Finding the strain along [001] under uniaxial stress that gives TaC (rock salt) the wanted mean nearest-neighbour distance

We look for the strain along [001] under uniaxial stress that gives TaC (rock salt) a mean nearest-neighbour distance of 2.209 Å, within 0.001 Å, using PBEsol calculations in the unnamed code. Runs can only be set up at the following settings: 0, +1.2, +2.4 and +3.6 %.

The first run, at 0 %, gives 2.220 Å. Since the starting setting was an extreme one and its result came out too high, the search can only move in one direction. Trying +2.4 % gives 2.212 Å. Drawing a straight line through the last two results gives an estimate of about +3.3 %. We run at +3.6 %, the nearest available setting, and get 2.209 Å. The target of 2.209 Å is now met within the tolerance, and the search is complete.